**Selecting a crystal with a target density from crystals of space group R-3m**

Which of 11 crystals of space group R-3m reaches a density of 11.42 g/cm³, within 0.30 g/cm³? To answer this, the density is calculated with LDA in GPAW 26.7.0, one candidate after another.

The search can draw on the mean atomic mass, known for every candidate and set out in the table below.

| candidate | mean atomic mass (u) |
|---|---|
| Li5Sn2 | 38.87 |
| P | 30.97 |
| B | 10.81 |
| CaCN2 | 20.03 |
| SrCN2 | 31.91 |
| NaInF4 | 35.63 |
| Ta2NiRuSi2 | 96.31 |
| BaCN2 | 44.34 |
| Li5Zr2 | 31.02 |
| AlAuO2 | 63.99 |
| TaNbC2 | 74.47 |

Earlier results for crystals of space group R-3m show that those with a higher mean atomic mass mostly have a higher density, and this trend guides the choice of candidates. The search opens with B, for which the density comes to 2.58 g/cm³. The result is too low, so a candidate with a higher mean atomic mass is needed, and TaNbC2, at 74.47 u, gives 11.52 g/cm³. This is accordingly the crystal that the search set out to find.